Using SevenNet-l3i5 in SevenNet, the surface energy is calculated for candidates from a set of 12 films that contain tungsten, one after another, until one reaches 1.6 J/m² within 0.1 J/m². Values of the mean nearest-neighbour distance for the candidates are known from earlier calculations and are collected below.

```json
[
  {"candidate": "Sr2MgWO6(100)", "crystal structure": "I4/m", "film": "8.3 Å", "mean nearest-neighbour distance (Å)": 2.015},
  {"candidate": "WMoN2(100)", "crystal structure": "Imm2", "film": "8.5 Å", "mean nearest-neighbour distance (Å)": 2.123},
  {"candidate": "NbW2Mo2(010)", "crystal structure": "Cm", "film": "4.5 Å", "mean nearest-neighbour distance (Å)": 2.599},
  {"candidate": "WMoSi3Ge(010)", "crystal structure": "Amm2", "film": "4.6 Å", "mean nearest-neighbour distance (Å)": 2.609},
  {"candidate": "TiNi2W(110)", "crystal structure": "P4/mmm", "film": "5.6 Å", "mean nearest-neighbour distance (Å)": 2.571},
  {"candidate": "MnCo2WP2(100)", "crystal structure": "Pmn2_1", "film": "5.3 Å", "mean nearest-neighbour distance (Å)": 2.248},
  {"candidate": "TaNbW2Mo2(010)", "crystal structure": "Amm2", "film": "6.8 Å", "mean nearest-neighbour distance (Å)": 2.724},
  {"candidate": "W4Mo(010)", "crystal structure": "Fmmm", "film": "8.9 Å", "mean nearest-neighbour distance (Å)": 2.683},
  {"candidate": "NbWMo(11-20)", "crystal structure": "P3m1", "film": "9.0 Å", "mean nearest-neighbour distance (Å)": 2.696},
  {"candidate": "NiWO4(001)", "crystal structure": "P2/c", "film": "5.0 Å", "mean nearest-neighbour distance (Å)": 1.832},
  {"candidate": "WMo2(010)", "crystal structure": "Fmmm", "film": "11.1 Å", "mean nearest-neighbour distance (Å)": 2.683},
  {"candidate": "WSnO4(110)", "crystal structure": "I4_1md", "film": "4.8 Å", "mean nearest-neighbour distance (Å)": 1.885}
]
```

For films that contain tungsten, earlier results show a general trend: where the mean nearest-neighbour distance is larger, the surface energy is mostly higher. This trend guides the choice.

The search begins with Sr2MgWO6(100), and the calculation gives 1.2 J/m². This is too low, so the next candidate should have a larger mean nearest-neighbour distance: MnCo2WP2(100), with 2.248 Å. It gives 2.0 J/m². The last two results, joined by a straight line, indicate a mean nearest-neighbour distance of about 2.132 Å. The next candidate is therefore WMoN2(100), whose mean nearest-neighbour distance of 2.123 Å is closest, and the calculation gives 1.6 J/m². That result is within the tolerance, so this is the crystal that was sought.